## Searching crystals that contain fluorine for a target minimum direct gap

HSE06+D3(BJ) calculations in the unnamed code, one candidate at a time, are used to find which of 9 crystals that contain fluorine has a minimum direct gap of 2.2 eV to within 0.1 eV. Each candidate's formation energy is already known from earlier calculations, as listed below.

| candidate | structure | formation energy (eV/atom) |
|---|---|---|
| HgH4C3NF2 | P-1 | -0.47 |
| La2SeCl2F2 | R-3m | -3.28 |
| SnAs2H22C16Br6F2 | P-1 | -0.28 |
| PH2C8OF3 | P-1 | -0.37 |
| PH2SeC8F3 | P-1 | -0.25 |
| PTeH2C8F3 | P-1 | -0.20 |
| C4S3F4 | P-1 | -0.50 |
| PH2C8SF3 | P-1 | -0.30 |
| ZnH10C10N2F4 | P2_1/c | -0.52 |

In earlier results for crystals that contain fluorine, formation energy and minimum direct gap mostly move in opposite directions: a higher formation energy goes with a smaller minimum direct gap. The next candidate is chosen on that basis. C4S3F4 is calculated first and gives 3.7 eV. Above target. Next is PTeH2C8F3, with a higher formation energy of -0.20 eV/atom: 1.7 eV. A straight line through the last two results puts the target at a formation energy of about -0.28 eV/atom. Nearest remaining: SnAs2H22C16Br6F2 (-0.28 eV/atom), which gives 3.1 eV. Too high. PH2SeC8F3, whose formation energy is -0.25 eV/atom, is higher in formation energy and gives 2.2 eV. The result is close enough to 2.2 eV, and the search ends with this crystal.